## Finding a target mean nearest-neighbour distance among crystals that contain strontium

This search goes through 13 crystals that contain strontium, calculating the mean nearest-neighbour distance of each in turn with PBE in SIESTA 5.4.2, until one reaches 2.6289 Å within 0.0400 Å.

Already known for every candidate is its mean atomic mass, given here.

```
candidate          structure  mean atomic mass (u)
BaSrHfTiO6             F-43m                    55
BaSrPI                   R3m                    96
Sr6BiSbN2              Fm-3m                    88
SrBrF                 P4/nmm                    62
BaSr2Sn3O9              Cmmm                    54
Sr2BIN2                 R-3m                    57
SrMgCuAs2               P3m1                    65
Sr5Si3                I4/mcm                    65
Sr4PtO6                 R-3c                    58
Sr2HfRuO6             P4/mmm                    55
SrRuO3      cubic perovskite                    47
SrGa2Sn2                Imm2                    93
SrGaCu2                 R-3m                    71
```

For crystals that contain strontium, a higher mean atomic mass has mostly gone with a larger mean nearest-neighbour distance in earlier results. The choice is guided by that.

For SrGa2Sn2, the first candidate, the mean nearest-neighbour distance is 2.9163 Å. That is too high, so a crystal with a lower mean atomic mass is next: SrGaCu2, whose mean atomic mass is 71 u. It gives 2.6469 Å. The search ends here, after two runs: this crystal meets the target, 2.6289 Å.